**Screening crystals that contain barium for a target elastic constant C44**

The target is an elastic constant C44 of 98 GPa, within 3 GPa. There are 11 crystals that contain barium to choose from. Each is calculated in turn with PBEsol in VASP.

Earlier calculations give the formation energy of each candidate. The table lists these values.

```json
[
  {"candidate": "Ba2AsCl (R-3m)", "formation energy (eV/atom)": -1.730},
  {"candidate": "BaSrF4 (R-3m)", "formation energy (eV/atom)": -3.934},
  {"candidate": "Ba2ZrPdO6 (Fm-3m)", "formation energy (eV/atom)": -2.517},
  {"candidate": "BaIr2P2 (I4/mmm)", "formation energy (eV/atom)": -0.898},
  {"candidate": "BaMoP2O8 (P-3m1)", "formation energy (eV/atom)": -2.441},
  {"candidate": "BaLiF3 (cubic perovskite)", "formation energy (eV/atom)": -3.548},
  {"candidate": "BaAlGe (I4_1md)", "formation energy (eV/atom)": -0.444},
  {"candidate": "Ba2TaVO6 (P4/mmm)", "formation energy (eV/atom)": -2.945},
  {"candidate": "BaCdPt (P-6m2)", "formation energy (eV/atom)": -0.515},
  {"candidate": "Ba2CuIO2 (R-3m)", "formation energy (eV/atom)": -2.051},
  {"candidate": "Ba3GeO (Pm-3m)", "formation energy (eV/atom)": -1.376}
]
```

We choose candidates using a trend in earlier results for crystals that contain barium. In these, the elastic constant C44 is mostly lower when the formation energy is higher.

For BaAlGe, the first candidate, the calculated elastic constant C44 is 36 GPa. The value falls short of the target. Ba2ZrPdO6, whose formation energy is lower at -2.517 eV/atom, is calculated next. It gives 82 GPa. By a linear estimate, the target needs a formation energy of about -3.238 eV/atom. Among the remaining crystals, Ba2TaVO6 is closest at -2.945 eV/atom. Its result is 107 GPa. This search closes without a result. The target is 98 GPa. The results so far place the wanted formation energy between -2.945 eV/atom and -2.517 eV/atom. No untried candidate has a value there. The best result was 107 GPa, for Ba2TaVO6.